A search of films with (11-20) faces for a given electron affinity

Among 14 films with (11-20) faces, one with an electron affinity of 4.11 eV, within 0.09 eV, is sought. Calculations use AM05 in SIESTA, one candidate per run. For each candidate, the band gap is available from earlier calculations. The values are as follows.

```
candidate          crystal structure                    film  band gap (eV)
RbLaO2(11-20)                   R-3m                   5.6 Å           1.97
LiTaO3(11-20)                    R-3                   7.9 Å           4.11
GaIn2Sb3(11-20)                 P3m1                   6.8 Å           0.26
Ca2SbBr(11-20)                 P-6m2                   7.9 Å           1.43
Cd2SeS(11-20)                   P3m1                   8.4 Å           1.91
ZnHgS2(11-20)                    R3m                   7.9 Å           1.74
CdHgTeSe(11-20)                  R3m                   8.9 Å           1.07
SbAs(11-20)                      R3m                  10.1 Å           0.22
CdSiP2(11-20)                      –   8 Å, P at the surface           0.49
Cd2Si2AsP3(11-20)                  –  8 Å, As at the surface           0.48
NaBiSeS(11-20)                   R3m                   6.1 Å           0.69
AlN(11-20)                  wurtzite                   7.8 Å           2.89
Hg2TeS(11-20)                    R3m                   6.6 Å           1.19
ZnTe(11-20)                 wurtzite                  12.8 Å           2.00
```

Among films with (11-20) faces, a larger band gap has mostly gone with a smaller electron affinity in earlier results. The search uses this to choose candidates. Candidate one, AlN(11-20), yields 2.84 eV. The result is below target. Next is Cd2SeS(11-20), with a smaller band gap of 1.91 eV, giving 4.11 eV. That meets the target within the tolerance. This crystal is the one sought, and the search ends here.